So, for ZrHfN2 (P-6m2): which thickness of a film with (11-20) faces brings its density of states near the Fermi level to 0.65 states/eV per atom, to within 0.01 states/eV per atom? We'll work it out with PBE, using CP2K 2026.2. Before any of this, the crystal structures were relaxed using PBEsol. Keep in mind that the choices are 4.7, 6.3, 7.9 and 9.4 Å. We can't do a run at any other setting.

At 9.4 Å, the result is 0.51 states/eV per atom. Too low on the first try, and that was at the end of the range, so there is nothing further in that direction. We go to 7.9 Å, which comes out at 0.53 states/eV per atom. Good direction, so we keep going to 6.3 Å, which gives 0.56 states/eV per atom. The last step helped but fell short. Going on to 4.7 Å, we get 0.65 states/eV per atom. That lands inside the tolerance around the target of 0.65 states/eV per atom, so we stop.